# Reaching a set volume per atom in NbWTe2S2 (P3m1) by varying the strain along [1-100] under uniaxial stress

I looked for the strain along [1-100] under uniaxial stress at which the volume per atom of NbWTe2S2 (P3m1) hits 21.296 Å³ (tolerance 0.020 Å³), using PBE+D3(BJ) in GPAW 26.7.0. Runs are only available at 0, +0.8, +1.6 and +2.4 %.

First run at +0.8 %, result 21.398 Å³. The value is too high, and since stretching a crystal usually gives it more volume, the next run uses 0 %. It gives 21.292 Å³. That meets the target of 21.296 Å³ within the tolerance, so no further runs are needed.